Among 12 crystals of space group P-3m1, we seek a maximum zone-centre phonon frequency without LO shift of 521.53 cm⁻¹, within 20.00 cm⁻¹. Each trial is one PET-OMat-S calculation in UPET. Start from bulk modulus, known for each candidate from earlier calculations.

| candidate | bulk modulus (GPa) |
|---|---|
| BaSrIn4P4 | 48.44 |
| Ti4NbCrN6 | 254.21 |
| Ni7RuSi4 | 211.63 |
| MnCrP2 | 152.76 |
| InAuSn2 | 29.50 |
| CrCuTe2 | 65.41 |
| InPdSn2 | 53.46 |
| Ni2Pd | 186.80 |
| ZrTaAlC | 143.80 |
| CdAuSn2 | 40.90 |
| Zr2RuN3 | 262.03 |
| Zr7WN8 | 235.86 |

Guide: in earlier results for crystals of space group P-3m1, the maximum zone-centre phonon frequency without LO shift is mostly higher where the bulk modulus is higher.

First, Ni7RuSi4. Its maximum zone-centre phonon frequency without LO shift comes out as 393.01 cm⁻¹. To bring the value up, we choose a higher bulk modulus. Zr2RuN3 has 262.03 GPa and gives 532.61 cm⁻¹. Its value matches 521.53 cm⁻¹ within the tolerance, so this is the crystal looked for.